The task is to identify which of 14 elemental crystals reaches a minimum optical phonon frequency of 76.0 cm⁻¹ within 6.0 cm⁻¹. Calculations with vdW-DF-cx in SIESTA 5.4.2 treat one candidate at a time. For each candidate, the mean nearest-neighbour distance is known from earlier calculations and is given below.

```json
[
  {"candidate": "C", "structure": "R-3m", "mean nearest-neighbour distance (Å)": 1.44},
  {"candidate": "Os", "structure": "hcp", "mean nearest-neighbour distance (Å)": 2.68},
  {"candidate": "Te", "structure": "P3_221", "mean nearest-neighbour distance (Å)": 2.98},
  {"candidate": "Ag", "structure": "hcp", "mean nearest-neighbour distance (Å)": 2.89},
  {"candidate": "Au", "structure": "hcp", "mean nearest-neighbour distance (Å)": 2.91},
  {"candidate": "Rh", "structure": "P6_3/mmc", "mean nearest-neighbour distance (Å)": 2.69},
  {"candidate": "In", "structure": "I4_1/amd", "mean nearest-neighbour distance (Å)": 3.07},
  {"candidate": "Mg", "structure": "hcp", "mean nearest-neighbour distance (Å)": 3.18},
  {"candidate": "Ru", "structure": "P6_3/mmc", "mean nearest-neighbour distance (Å)": 2.66},
  {"candidate": "Co", "structure": "P6_3/mmc", "mean nearest-neighbour distance (Å)": 2.45},
  {"candidate": "Tl", "structure": "hcp", "mean nearest-neighbour distance (Å)": 3.43},
  {"candidate": "Cd", "structure": "hcp", "mean nearest-neighbour distance (Å)": 2.95},
  {"candidate": "Ge", "structure": "I4_1/amd", "mean nearest-neighbour distance (Å)": 2.70},
  {"candidate": "Si", "structure": "I4_1/amd", "mean nearest-neighbour distance (Å)": 2.50}
]
```

Among elemental crystals, a larger mean nearest-neighbour distance mostly goes with a smaller value of minimum optical phonon frequency, according to earlier results. The search makes use of this. For Os, the first candidate, the calculation gives 168.5 cm⁻¹. The result lies above the target. The search therefore moves to Au, whose mean nearest-neighbour distance is larger at 2.91 Å, and obtains 47.3 cm⁻¹. From a linear estimate, the target corresponds to a mean nearest-neighbour distance of about 2.86 Å. The search continues with Ag, whose mean nearest-neighbour distance of 2.89 Å is nearest, and obtains 75.1 cm⁻¹. This crystal fulfils the condition, which concludes the search.